The target is a maximum zone-centre phonon frequency without LO shift of 212.2 cm⁻¹ for NiTe (NiAs type), with a tolerance of 0.6 cm⁻¹. We vary the biaxial strain in the (0001) plane and calculate each setting with PBEsol in the unnamed plane-wave code. For this question the available settings are -0.5, 0, +0.5 and +1 %. Intermediate values cannot be run.

The search begins at 0 %, with a result of 216.1 cm⁻¹.

The result lies above the target, but a single run says nothing about the direction. A second run at −0.5 % gives 212.2 cm⁻¹. That is close enough to the target of 212.2 cm⁻¹, and the search stops after two runs.